Among 11 crystals of space group P4/mmm that contain iridium, we seek one with a maximum zone-centre phonon frequency without LO shift of 363.43 cm⁻¹, allowing a deviation of 8.00 cm⁻¹. Each candidate is calculated separately with MACE-MPA-0, using MACE. Values of the mean nearest-neighbour distance for all candidates, taken from earlier calculations, appear in the following table.

```json
[
  {"candidate": "Ti4Ag3Ir", "mean nearest-neighbour distance (Å)": 2.750},
  {"candidate": "NiIrSi4", "mean nearest-neighbour distance (Å)": 2.389},
  {"candidate": "Hf2NiIr", "mean nearest-neighbour distance (Å)": 2.788},
  {"candidate": "FePdIr6", "mean nearest-neighbour distance (Å)": 2.697},
  {"candidate": "Fe2PdIr", "mean nearest-neighbour distance (Å)": 2.657},
  {"candidate": "PtIr", "mean nearest-neighbour distance (Å)": 2.758},
  {"candidate": "Ti4Pd3Ir", "mean nearest-neighbour distance (Å)": 2.719},
  {"candidate": "Sr2TiIrO6", "mean nearest-neighbour distance (Å)": 2.136},
  {"candidate": "CuPdIr4", "mean nearest-neighbour distance (Å)": 2.585},
  {"candidate": "TaNbIr2", "mean nearest-neighbour distance (Å)": 2.813},
  {"candidate": "Al4CoIr", "mean nearest-neighbour distance (Å)": 2.475}
]
```

For crystals of space group P4/mmm that contain iridium, earlier results show that the mean nearest-neighbour distance and the maximum zone-centre phonon frequency without LO shift mostly move in opposite directions, with a larger mean nearest-neighbour distance usually meaning a lower maximum zone-centre phonon frequency without LO shift. This pattern guided which candidates were tried.

A first calculation, for Hf2NiIr, returns 151.07 cm⁻¹. Being below the target, this calls for a smaller mean nearest-neighbour distance. The next candidate is therefore Al4CoIr, whose mean nearest-neighbour distance of 2.475 Å leads to 365.10 cm⁻¹. With 365.10 cm⁻¹, Al4CoIr meets the target of 363.43 cm⁻¹ after two runs.